Search over pressure for a chosen density of NbNO (I4_1md)

For NbNO (I4_1md), the pressure is varied until the density reaches 5.67 g/cm³ within 0.02 g/cm³. Each run is a PET-OMAD-S calculation in UPET. No values are stored for settings other than 0, 4, 8 and 16 GPa.

Starting at 0 GPa gives a value of 5.23 g/cm³. It is known that pressure raises the density. With the current value too low, the next setting is 4 GPa, and it gives 5.35 g/cm³. The last two runs, joined by a straight line, point to about 14.7 GPa. The nearest setting available is 16 GPa, and it gives 5.67 g/cm³. This meets the target: at 16 GPa the value is 5.67 g/cm³, close enough to 5.67 g/cm³, after three runs in all.